The question is at what biaxial strain in the (010) plane the band gap of TiO2 (P2_1/c) equals 2.10 eV, give or take 0.01 eV. Each run is a PBEsol calculation in VASP 6.6.1. The choice is limited to -1.5, -1, -0.5 and 0 %. Settings in between can't be run.

Run one is at 0 % and yields 2.18 eV. We started at the end of the range, and the result came out too high. That leaves settings on one side only. Next is -1 %, which gives 2.10 eV. That matches 2.10 eV within the tolerance, so no more runs are needed.